At what biaxial strain in the (0001) plane does the density of AlInBiP (R3m) come to 5.69 g/cm³ (within 0.02 g/cm³)? To find out, we ran PBEsol calculations in VASP 6.6.1. Only a fixed set of settings is available for runs, namely -4.5, -3, -1.5 and 0 %.

The first run, at -3 %, gives 5.82 g/cm³. Running 0 % next gives 5.57 g/cm³. The choice of side comes from the fact that stretching a crystal usually lowers its density, and the value before it was too high. From a straight line through the last two points, the target should be at roughly -1.4 %. At -1.5 %, the nearest setting, we get 5.70 g/cm³. With that, the result is inside the tolerance and no further runs are needed.